# Setting the volume per atom of CeO2 (fluorite) through the choice of strain along [111] under uniaxial stress

At which strain along [111] under uniaxial stress does the volume per atom of CeO2 (fluorite) reach 13.643 Å³, within 0.009 Å³? PET-OMat-S calculations in UPET 0.3.1 answer this. No setting other than 0, +1.5, +3 and +4.5 % can be run.

A first calculation at 0 % yields 13.588 Å³.

The value so far is too low. Since stretching a crystal usually gives it more volume, the next setting is +1.5 %, which gives 13.643 Å³.

That meets the target 13.643 Å³ within the tolerance. Search complete after two runs.